At which pressure does the density of ZnSnO2 (P4mm) come to 5.455 g/cm³, within 0.020 g/cm³? Calculations with PBE+D3(BJ), carried out in GPAW, are used to answer this. The settings for which runs can be made are limited to 0, 0.5, 1, 1.5 and 2 GPa. Values between or beyond these cannot be calculated.

The initial calculation at 0 GPa yields 5.375 g/cm³.

The current value is too low. It is known that pressure raises the density, so the search continues with 0.5 GPa, which yields 5.498 g/cm³. The target of 5.455 g/cm³ lies between the results for 0 GPa and 0.5 GPa, which are neighbouring settings, but neither result is within the tolerance. The closer of the two is 0.5 GPa, with 5.498 g/cm³. A straight line between the two results reaches the target at about 0.33 GPa.